### Selecting among crystals of space group P-43m that contain phosphorus by estimated Vickers hardness

Out of 9 crystals of space group P-43m that contain phosphorus, one with an estimated Vickers hardness of 4.6 GPa is wanted, within 0.3 GPa. The estimated Vickers hardness of each candidate is calculated separately, with PET-OMAD-S in UPET 0.3.1.

The table below lists the bulk modulus of every candidate, taken from earlier calculations.

<table>
<tr><th>candidate</th><th>bulk modulus (GPa)</th></tr>
<tr><td>Al4Sb3P</td><td>57.4</td></tr>
<tr><td>AlGa3P4</td><td>79.5</td></tr>
<tr><td>B4Sb3P</td><td>115.1</td></tr>
<tr><td>Ga4Sb3P</td><td>54.3</td></tr>
<tr><td>Ga4SbP3</td><td>69.4</td></tr>
<tr><td>Al4PN3</td><td>157.5</td></tr>
<tr><td>Ga4P3N</td><td>95.2</td></tr>
<tr><td>In4Sb3P</td><td>47.2</td></tr>
<tr><td>Ga3InP4</td><td>74.8</td></tr>
</table>

The selection is guided by a trend seen in earlier results for crystals of space group P-43m that contain phosphorus: a higher bulk modulus mostly comes with a higher estimated Vickers hardness. We start with Ga3InP4, which gives 5.9 GPa. That is too high. A candidate with a lower bulk modulus is needed, so Al4Sb3P (57.4 GPa) comes next and gives 4.5 GPa. With this result, the search for a crystal near 4.6 GPa is complete.